### Adjustment of the biaxial strain in the (001) plane for a chosen in-plane stress of BaZrO3 (cubic perovskite)

This section determines the biaxial strain in the (001) plane at which BaZrO3 (cubic perovskite) has an in-plane stress of 2.421 GPa, to within 0.600 GPa, using LDA calculations in VASP. Only a fixed set of settings could be run, namely -1.5, -0.75, +0.75 and +1.5 %.

At -1.5 %, the first calculation yielded -6.384 GPa. It is known that more stretching needs more tensile stress. Because the current value was too low, this pointed to -0.75 % as the next setting, and the run there gave -3.061 GPa. A straight line through the last two runs reaches the target at about +0.49 %. The nearest available setting is +0.75 %, and it gave 2.821 GPa. With this value inside the tolerance, I ended the search, having made three runs.